We seek the pressure at which Al (fcc) has a mean nearest-neighbour distance of 2.7464 Å, to within 0.0070 Å. The answer comes from r2SCAN calculations run in the unnamed plane-wave code. No settings other than 0, 5, 10, 15 and 20 GPa can be run.

The first setting tried is 0 GPa. It gives 2.8244 Å. Because pressure usually brings the atoms closer together, the search can respond to a value that is too high in a definite way. It continues with 10 GPa. That run gives 2.7418 Å. This meets the target of 2.7464 Å within the tolerance. Two runs were needed in total. By interpolating between the runs, a value of precisely 2.7464 Å is expected near 9.44 GPa.